How we set the volume per atom of Mg2SiH2O5 (Imm2) by changing the biaxial strain in the (001) plane

The question was at which biaxial strain in the (001) plane the volume per atom of Mg2SiH2O5 (Imm2) would reach 11.680 Å³, within 0.020 Å³, and we answered it with PBEsol calculations in VASP. Only the settings -1, 0, +1 and +2 % are admissible for the calculations.

At 0 %, the starting point, the calculation gave 11.569 Å³. Since stretching a crystal usually gives it more volume, and our value was too low, we went to +2 % next. It came out at 11.781 Å³.

We drew a straight line through the last two points, which hit the target near +1.0 %. We ran at +1 %, the closest setting we had, and got 11.679 Å³. That was within the tolerance, so we stopped there.